One candidate at a time, the effective electron mass of 10 crystals of space group P4/mmm that contain chlorine is calculated with PBE in GPAW 26.7.0 until one comes to 0.10 mₑ within 0.01 mₑ. Below is the band gap of each candidate, taken from earlier calculations.

```
candidate   band gap (eV)
CsSnICl2             0.50
CsPbBrCl2            1.81
Cs3K2Cl5             4.89
Cs3Na2Cl5            4.35
CsLiPb2Cl6           2.20
Cs2GePbCl6           1.36
Li2BrCl              5.47
CsPbBr2Cl            1.76
NaAgCl2              1.34
Cs3Rb2Cl5            4.91
```

Among crystals of space group P4/mmm that contain chlorine, a larger band gap has mostly gone with a larger effective electron mass in earlier results. The choice follows this.

1. First comes Cs3Rb2Cl5. Its effective electron mass is 0.37 mₑ.
2. The last result is too high, so a crystal with a smaller band gap comes next: CsSnICl2, at 0.50 eV. It gives 0.10 mₑ.

That matches the target of 0.10 mₑ within the tolerance, so this is the crystal looked for, found after two runs.